**Formation energy across crystals of four elements: locating a wanted value**

Which of 15 crystals of four elements has a formation energy of -0.463 eV/atom, within 0.100 eV/atom? We answer this by calculating the formation energy with r2SCAN in the unnamed code, one candidate after the other. The following table gives the mean nearest-neighbour distance for each candidate, as obtained in earlier calculations.

```
candidate           mean nearest-neighbour distance (Å)
TiGeP2O (Cc)                                       1.99
TiAlWMo (F-43m)                                    2.72
In2Au2SnSb (R3m)                                   2.86
Li2NbBiO6 (R-3)                                    1.97
K3NaSe2O8 (P-3m1)                                  1.91
YSc5In2N8 (R3m)                                    2.28
Ba3HfSn2O9 (P-3m1)                                 2.24
NbWSi2Ge2 (Amm2)                                   2.67
TiAl2W3C2 (P3m1)                                   2.27
Cu3Si2GeP6 (C2)                                    2.26
La2BeAs2Te (P-6m2)                                 2.59
Al4SeC2S (I-4)                                     2.08
YAl2GaN4 (I4/mmm)                                  2.03
In4CdAs4Te (R3m)                                   2.66
La2AlInO6 (R-3)                                    2.03
```

Among crystals of four elements, a larger mean nearest-neighbour distance has mostly gone with a higher formation energy in earlier results, and the search uses this to choose the next candidate. First up is La2BeAs2Te, with a result of -1.150 eV/atom. That is too low, so the next candidate has a larger mean nearest-neighbour distance: In2Au2SnSb, with 2.86 Å. It gives -0.137 eV/atom. Drawing a straight line through the last two results, we expect the target near a mean nearest-neighbour distance of 2.77 Å. The closest remaining candidate is TiAlWMo at 2.72 Å, which gives -0.158 eV/atom. The result is above the target. We move to a crystal with a smaller mean nearest-neighbour distance, In4CdAs4Te at 2.66 Å, and obtain -0.402 eV/atom. Since this matches -0.463 eV/atom within the tolerance, the search ends with this crystal.